Using SevenNet-l3i5 in SevenNet, we search for the biaxial strain in the (001) plane that gives Ge5Sn (P2/m) a mean nearest-neighbour distance of 2.5112 Å, within 0.0010 Å. The choice is limited to -1.2, 0, +1.2 and +2.4 %, because runs were possible only at these settings.

A first run at 0 % results in 2.5224 Å.

Up to this point the value was too high. It is known that stretching a crystal usually moves its atoms apart, so the search moved to −1.2 % and obtained 2.5109 Å. The result lies close enough to 2.5112 Å to count as a match, and the search stopped here.